We have 13 films that contain palladium. We want one whose maximum atomic spin moment is 4.276 μB, give or take 0.100 μB. The maximum atomic spin moment comes from r2SCAN calculations in VASP 6.6.1, one crystal after another. The crystal structures were relaxed beforehand with PBE. Earlier calculations give the density of states near the Fermi level of each candidate:

```
candidate       crystal structure                     film  DOS within 0.2 eV of the Fermi level (states/eV per atom)
Ni3Pd(111)             Cu3Au type                    4.2 Å                                                       1.17
Ni3Au3Pd2(111)                  –   8 Å, Au at the surface                                                       0.82
CoNi3Pd2(010)                Amm2                    7.5 Å                                                       1.07
Fe2Ni2Pd(100)                   –   7 Å, Pd at the surface                                                       0.80
Fe3Pd(111)             Cu3Au type                    6.5 Å                                                       1.06
FePd3(111)             Cu3Au type                    9.0 Å                                                       0.64
Co2Pd(11-20)            CdI2 type                    6.6 Å                                                       0.83
Ni3Pd2(100)                  C2/m                    3.7 Å                                                       0.99
MnCoPd2(110)                 Pmmm                    6.7 Å                                                       0.57
Ni2Pd(10-10)            CdI2 type                    9.1 Å                                                       0.97
FePd(11-20)                  R-3m                    8.1 Å                                                       0.72
Pd5Ru(10-10)                    –  14 Å, Ru at the surface                                                       1.12
CoNiPd(11-20)                P3m1                    6.6 Å                                                       0.77
```

Among films that contain palladium, earlier results link density of states near the Fermi level and maximum atomic spin moment: those with a higher density of states near the Fermi level mostly have a smaller maximum atomic spin moment. This helps us pick.

The search begins with Ni2Pd(10-10), which gives 0.931 μB.

This is too low. So the next crystal should have a lower density of states near the Fermi level. We take MnCoPd2(110), with density of states near the Fermi level 0.57 states/eV per atom. It gives 4.217 μB.

This crystal meets the target of 4.276 μB. The search ends after two runs.